Pressure and the density of states near the Fermi level of HfTi5Si6 (Pmmm)

The aim of this series of runs is to find the pressure at which the density of states near the Fermi level of HfTi5Si6 (Pmmm) reaches 0.56 states/eV per atom, within 0.01 states/eV per atom. Each run is a PBE calculation in SIESTA. Structural relaxation was done in a separate, earlier step with r2SCAN, and the values here were computed on the resulting structures. The settings available for runs are 0, 5, 10 and 20 GPa, and each run uses exactly one of them.

At 20 GPa, the starting point, the calculation yields 0.50 states/eV per atom. The search began at one end of the settings, where the result turned out too low. Only one direction was left open after that, and the following run, at 5 GPa, gave 0.56 states/eV per atom. With this the search was complete, since the result is within the tolerance.